The search covers 10 crystals of space group Pmm2. For each candidate, GPAW calculates the mean nearest-neighbour distance with PBE. The target is 2.80 Å, with a tolerance of 0.03 Å. For all candidates, the mean atomic mass is known in advance. It is listed in the following table.

```
candidate	mean atomic mass (u)
ZrTi3Si2Ge2	54.53
Al6Sb3As2P	59.00
Ba2ScNbO6	50.85
ZrTiSnPbO6	56.10
Zr4Hf3Sn	127.38
VSiSnC	52.44
Na3LiC4	15.49
Cr3Ga2W3	105.87
Si3GeSnC3	38.95
Cu3Ag3Sn2	93.96
```

Earlier results for crystals of space group Pmm2 show that those with a higher mean atomic mass mostly have a larger mean nearest-neighbour distance. This guides the choice of candidates. Candidate one is Ba2ScNbO6. It yields 2.16 Å. The result lies below the target. The search moves to a higher mean atomic mass. The next candidate is Cu3Ag3Sn2, with 93.96 u. It yields 2.80 Å. This is the crystal the search was looking for. It was found after two runs.